At which pressure does the lattice parameter c of Sc2GeTe2Se2 (Imm2) reach 11.080 Å, within 0.010 Å? Calculations with PBE in Quantum ESPRESSO are used to answer this question. Calculations are available only at the following settings: 0, 1, 2, 3 and 4 GPa.

An initial run is made at 1 GPa, and it gives 11.282 Å. It is well established that pressure usually shortens the lattice parameters. As the current result was too high, the setting 2 GPa was the sensible next choice, and it returned 11.207 Å. A straight line through the previous two results meets the target at approximately 3.7 GPa. Running at the nearest available setting, 4 GPa, gives 11.077 Å. This meets the target within the tolerance, and three runs were needed in all.

Taken together, the runs described above are set out in the table that follows, in chronological order.

```
pressure (GPa)	c (Å)
1	11.282
2	11.207
4	11.077
```